### Finding a wanted electron affinity among films with (110) faces

Among 12 films with (110) faces, we look for an electron affinity of 1.51 eV, with a tolerance of 0.10 eV. The electron affinity is calculated with PBE in GPAW 26.7.0, one crystal after another. Structure relaxation had been done separately, with r2SCAN. The table below lists the band gap of each candidate, taken from earlier calculations.

```
candidate      crystal structure                    film  band gap (eV)
CuInS2(110)                I-42d                   9.7 Å           0.67
CdO(110)             zinc blende                   7.2 Å           0.63
Cd2Sn3O8(110)               C2/m                  10.9 Å           1.00
PbSe(110)              rock salt                  13.2 Å           0.92
K2SiF6(110)                Fm-3m                   8.6 Å           6.75
Si3Sn(110)                  C2/m         3.9 Å, H-capped           3.09
SnSeS(110)                  Imma                  10.6 Å           0.62
Ag4WO4(110)               I4/mmm                   9.9 Å           0.98
ZnSiP2(110)                I-42d                   3.8 Å           1.51
AlN(110)             zinc blende                   7.7 Å           2.36
Al2SbAs(110)                   –  9 Å, As at the surface           0.92
CdSiBi2(110)               I-42d                   4.6 Å           0.42
```

In earlier results for films with (110) faces, a larger band gap usually came with a smaller electron affinity. The search makes use of this.

1. The search begins with ZnSiP2(110). Its calculated electron affinity is 4.32 eV.
2. The result is above the target. Next is K2SiF6(110), with a larger band gap of 6.75 eV, which gives 1.47 eV.

The search ends here, since this crystal is the one sought.